**Setting share of Sn replaced by Ge so that SnC (wurtzite) has the wanted lattice parameter a**

This search concerns SnC (wurtzite): which share of Sn replaced by Ge gives a lattice parameter a of 3.2123 Å, within 0.0200 Å? Each run is an LDA calculation in GPAW. Only the settings 0, 16.7, 50, 83.3 and 100 % are available, so the search is limited to these values.

We start at 0 % and get 3.5167 Å. The value from the first run, made at the extreme setting, is too high. With only one direction left, we take 50 % next. The result is 3.3602 Å. A straight line through the last two runs reaches the target at about 97 %. The nearest available setting is 100 %, which gives 3.2045 Å. That is within the tolerance, and the search ends after three runs.